This entry records a search for the biaxial strain in the (0001) plane that brings the volume per atom of HfTi4C2N3 (R3m) to 10.463 Å³, with a tolerance of 0.010 Å³. Each run uses PET-OMat-S in UPET 0.3.1. Calculations are available only at -1, -0.5, 0, +0.5 and +1 %.

Starting at 0 %, the result is 10.327 Å³. At this stage the result is too low. It is known that stretching a crystal usually gives it more volume, so the search moved to +1 %, which gave 10.466 Å³.

That is close enough to the target of 10.463 Å³, and the search stops after two runs. By interpolation, a value of exactly 10.463 Å³ corresponds to about +0.978 %.